**Tuning the basal-plane product of resistivity and mean free path of Ru (hcp) by pressure**

Exercise: at which pressure does the basal-plane product of resistivity and mean free path of Ru (hcp) reach 5.050 ×10⁻¹⁶ Ω m², within 0.005 ×10⁻¹⁶ Ω m²? We answer this with PBEsol calculations in GPAW. Consider only 0, 2.5, 5, 7.5 and 10 GPa, since runs at any other setting are not possible here.

The run at 0 GPa returns 5.107 ×10⁻¹⁶ Ω m². The first value is too high, and it was obtained at an end of the range. Only one direction is left. Setting 5 GPa gives 5.050 ×10⁻¹⁶ Ω m². This meets the target of 5.050 ×10⁻¹⁶ Ω m² within the tolerance. The search ends after two runs.